Among 12 crystals that contain gallium, one with a minimum direct gap of 2.336 eV, within 0.100 eV, is sought. Candidates are calculated one at a time with r2SCAN in GPAW 26.7.0. Structural relaxation had been carried out separately, with PBEsol. The candidates and their known mean atomic mass are these:

```
candidate,mean atomic mass (u)
LuGa3O6 (Cm),48.0
AlGa3As2P2 (Cm),56.0
Al2Ga3InAs6 (P3m1),69.0
ScAl2GaN4 (I-4),28.1
YGa2InO6 (R32),43.9
Al4GaAs5 (Imm2),55.2
SrLaGaO4 (I4mm),51.5
AlGaSbAs (Pmm2),73.3
Al2GaN3 (P-3m1),27.6
YGaN2 (Cm),46.7
YGa4InN6 (P3m1),47.2
GaInO3 (P6_3/mmc),46.5
```

For crystals that contain gallium, earlier results show that a higher mean atomic mass mostly goes with a smaller minimum direct gap, and this guides the choice.

Starting with YGaN2, the result is 1.821 eV. This result is too low, so a crystal with a lower mean atomic mass is taken next: YGa2InO6, with a mean atomic mass of 43.9 u. It gives 2.629 eV. A straight line through the last two results puts the target at a mean atomic mass of about 44.9 u. Of the crystals left, GaInO3 comes nearest, at 46.5 u, and gives 2.386 eV. This crystal matches the target, and the search ends here.